Out of 13 crystals that contain sodium, one with an elastic constant C44 of 22.71 GPa is wanted, within 1.00 GPa. The elastic constant C44 of each candidate is calculated separately, with PBE in VASP 6.6.1.

Earlier calculations give the formation energy of each candidate, as listed below.

| candidate | formation energy (eV/atom) |
|---|---|
| NaLaBiI (P4/mmm) | −1.0864 |
| Na2LiAlF6 (Fm-3m) | −3.1440 |
| NaYS2 (R-3m) | −1.8659 |
| NaAgCl2 (P4/mmm) | −1.1438 |
| NaScPBr (R3m) | −1.2753 |
| Na2S (antifluorite) | −1.0731 |
| NaLaPI (P4/mmm) | −1.2412 |
| NaTl2 (P6/mmm) | −0.0659 |
| NaLiTa2O6 (P4/mmm) | −2.6170 |
| Na2InTl (F-43m) | −0.1305 |
| NaAsF4 (R-3m) | −2.1894 |
| NaHgSb (P6_3/mmc) | −0.2219 |
| NaAgBrCl (R3m) | −1.0692 |

Among crystals that contain sodium, a higher formation energy has mostly gone together with a lower elastic constant C44 in earlier results, and the search uses this to choose the next candidate.

Starting with Na2InTl, the calculated elastic constant C44 is 14.67 GPa. Since the value is too low, the next choice is NaHgSb, with a lower formation energy of −0.2219 eV/atom. The result is 4.02 GPa. With NaHgSb, the value moved away from the target despite the rule of thumb, so the formation energy is not the whole story. The search carries on from here. Since the value is too low, the next choice is NaAgCl2, with a lower formation energy of −1.1438 eV/atom. The result is 9.92 GPa. A straight line through the last two results puts the target at a formation energy of about −3.1423 eV/atom. Of the candidates left, Na2LiAlF6 comes nearest, at −3.1440 eV/atom, and it gives 38.53 GPa. From the last two results, a straight line reaches the target at a formation energy of roughly −2.0380 eV/atom. The remaining candidate closest to this is NaAsF4, at −2.1894 eV/atom, and it gives 28.57 GPa. A linear estimate puts the target at a formation energy of about −1.6278 eV/atom. Of the remaining crystals, NaYS2 comes closest with −1.8659 eV/atom, and its calculation gives 23.01 GPa. With this result, the search for a crystal near 22.71 GPa is complete.